# The biaxial strain in the (010) plane at which TiAl2NiCu4 (Pmmm) reaches a target in-plane stress

The question is which biaxial strain in the (010) plane gives TiAl2NiCu4 (Pmmm) an in-plane stress of -2.0 GPa, within 0.4 GPa. It is answered by calculations with PBEsol, carried out in the unnamed plane-wave code. Calculations are available only at the following settings: -2, -1, +1 and +2 %.

A first calculation at -2 % gives -4.3 GPa. It is known that more stretching needs more tensile stress. With the current value too low, the next run therefore uses +1 % and returns 2.1 GPa.

A linear estimate based on the last two runs gives about -0.9 %. Taking the nearest available setting, -1 %, the result is -2.2 GPa. The result agrees with the target of -2.0 GPa within the tolerance, so the search stops here.